Among 14 crystals of space group Cm, one was sought whose effective hole mass came to 0.27 mₑ, to within 0.05 mₑ. The candidates were calculated one by one with LDA, using SIESTA. Relaxation of the crystal structures had been carried out earlier, with PBE. Values of the band gap, known for each candidate from earlier work, are given in the table below.

```
candidate	band gap (eV)
MgZn2O3	1.49
Al2GaBN4	3.25
HfCdO3	1.95
Ga5InP6	1.04
YSc2Al3N6	0.90
Sc2AlInN4	1.19
AlGaSbAs	0.30
YAlIn2N4	0.69
MgZn4CdO6	0.81
MgZnCd2Te4	0.87
ScIn5N6	0.44
SiGe	0.50
Sc2AlIn3N6	1.10
YAlGaN3	2.29
```

The selection was guided by earlier results for crystals of space group Cm, in which the effective hole mass was mostly larger where the band gap was larger.

The first crystal calculated was MgZn4CdO6. Its effective hole mass came out at 0.53 mₑ.

The value lay above the target. The next candidate therefore had a smaller band gap: ScIn5N6, with 0.44 eV, which gave 0.27 mₑ.

This crystal matched the target, and the search was complete after two runs.